Looking through crystals that contain tellurium for a given minimum direct gap

Which of these 13 crystals that contain tellurium has a minimum direct gap of 1.8 eV, within 0.1 eV? We find out by running GLLB-SC in GPAW 26.7.0 on one candidate at a time. The structures we start from come out of an earlier relaxation with PBE, not with the method used here. The mean atomic mass is known for each crystal, and we list it below:

\begin{tabular}{lrr}
\hline
candidate & structure & mean atomic mass (u) \\
\hline
Li3TaTe4O12 & P1 & 45.21 \\
Ga2HgTe4 & I-4 & 121.49 \\
Zn5Te3Se2 & Cm & 86.76 \\
Pb2TeS & Pm & 143.51 \\
W2TeO9 & Cmmm & 53.27 \\
Ge2Sn2Te3Se & Cm & 105.56 \\
KNaTe2H2 & Pm & 53.22 \\
CaPbTe2 & P4/mmm & 125.62 \\
MoTeBr & F-43m & 101.15 \\
ZnTe & P6\_3mc & 96.49 \\
Li2GeTeO6 & R3 & 31.01 \\
Tl2CdSnTe4 & I-42m & 143.78 \\
LiGaTe2 & I-42d & 82.97 \\
\hline
\end{tabular}

Here the mean atomic mass helps us. For crystals that contain tellurium, earlier results show that a higher mean atomic mass mostly means a smaller minimum direct gap, so we pick candidates accordingly.

Our first calculation, for Ge2Sn2Te3Se, gives a minimum direct gap of 0.7 eV. Too low. We move to a lower mean atomic mass and take LiGaTe2, whose mean atomic mass is 82.97 u. It gives 2.7 eV. If we draw a straight line through the last two points, the target sits near a mean atomic mass of 93.14 u. The closest remaining candidate is ZnTe, at 96.49 u, and it gives 1.8 eV. This crystal meets 1.8 eV, and we need to look no further.